**Selecting among crystals of space group R-3c by band gap**

The aim is to find, among 9 crystals of space group R-3c, one whose band gap equals 2.816 eV within 0.100 eV. Candidates are calculated one at a time with PBEsol+D3(BJ), using GPAW 26.7.0. All structures used here were relaxed beforehand with PBEsol. The table below gives the known mean atomic mass for every candidate.

\begin{tabular}{lr}
\hline
candidate & mean atomic mass (u) \\
\hline
AlGaS3 & 38.6 \\
Al2O3 & 20.4 \\
LiNO3 & 13.8 \\
AlGaSe3 & 66.7 \\
CdCO3 & 34.5 \\
In2O3 & 55.5 \\
Ga2Se3 & 75.3 \\
AlGaO3 & 28.9 \\
Cs6Br4O & 103.0 \\
\hline
\end{tabular}

Earlier results for crystals of space group R-3c link a higher mean atomic mass to a smaller band gap in most cases, and the candidates are chosen accordingly.

The first candidate is In2O3, with a calculated band gap of 1.109 eV. To raise the result, we select AlGaO3, with a lower mean atomic mass of 28.9 u. Its value is 3.028 eV. A straight line through the last two results puts the target at a mean atomic mass of about 31.8 u. Of the remaining candidates, CdCO3 comes nearest (34.5 u), and it gives 2.757 eV. This crystal is therefore the one sought, found after three runs.